## Selecting from films with (100) faces that contain tungsten by density of states near the Fermi level

This brief records a search among 13 films with (100) faces that contain tungsten for a density of states near the Fermi level of 0.897 states/eV per atom (tolerance 0.040 states/eV per atom). Each candidate is calculated in turn with VASP at the PBEsol level. The table below lists the mean nearest-neighbour distance of each candidate, taken from previous calculations.

```json
[
  {"candidate": "TiW(100)", "crystal structure": "Cmmm", "film": "6.3 Å", "mean nearest-neighbour distance (Å)": 2.6171},
  {"candidate": "WMo2(100)", "crystal structure": "Fmmm", "film": "6.3 Å", "mean nearest-neighbour distance (Å)": 2.5734},
  {"candidate": "Ta2WMo2(100)", "crystal structure": "C2/m", "film": "6.5 Å", "mean nearest-neighbour distance (Å)": 2.6228},
  {"candidate": "W3SbP2(100)", "crystal structure": "–", "film": "8 Å, Sb at the surface", "mean nearest-neighbour distance (Å)": 2.5111},
  {"candidate": "TiWO4(100)", "crystal structure": "I-4m2", "film": "3.9 Å", "mean nearest-neighbour distance (Å)": 1.8558},
  {"candidate": "TiW2(100)", "crystal structure": "Fmmm", "film": "4.7 Å", "mean nearest-neighbour distance (Å)": 2.5492},
  {"candidate": "WMoSi4(100)", "crystal structure": "C2/m", "film": "15.6 Å", "mean nearest-neighbour distance (Å)": 2.5619},
  {"candidate": "Ta3W3Se2O10(100)", "crystal structure": "–", "film": "10 Å, Se at the surface", "mean nearest-neighbour distance (Å)": 2.0615},
  {"candidate": "Ni2Ir3W5(100)", "crystal structure": "–", "film": "11 Å, Ni at the surface", "mean nearest-neighbour distance (Å)": 2.6189},
  {"candidate": "Ta2W5Si5Ge3(100)", "crystal structure": "–", "film": "8 Å, Ta at the surface", "mean nearest-neighbour distance (Å)": 2.5859},
  {"candidate": "HfCo2Ni2W(100)", "crystal structure": "–", "film": "8 Å, Co at the surface", "mean nearest-neighbour distance (Å)": 2.4872},
  {"candidate": "HfWO4(100)", "crystal structure": "Cmmm", "film": "6.8 Å", "mean nearest-neighbour distance (Å)": 1.9424},
  {"candidate": "HfNi2Pt2W(100)", "crystal structure": "–", "film": "8 Å, Pt at the surface", "mean nearest-neighbour distance (Å)": 2.5582}
]
```

In earlier results for films with (100) faces that contain tungsten, the mean nearest-neighbour distance and the density of states near the Fermi level mostly rise together, so that a larger mean nearest-neighbour distance tends to accompany a higher density of states near the Fermi level. This informs the choice of candidate. The first candidate is TiWO4(100), with a density of states near the Fermi level of 0.496 states/eV per atom. The last value being too low, Ta3W3Se2O10(100) follows, with a larger mean nearest-neighbour distance of 2.0615 Å. It returns 0.452 states/eV per atom. The result for Ta3W3Se2O10(100) moved away from the target, contrary to the rule of thumb, so mean nearest-neighbour distance is not all that matters. The search continues. Being too low, the last result points to a larger mean nearest-neighbour distance. HfCo2Ni2W(100), with 2.4872 Å, is calculated next and gives 0.885 states/eV per atom. With this result inside the tolerance, the crystal is identified and the search stops.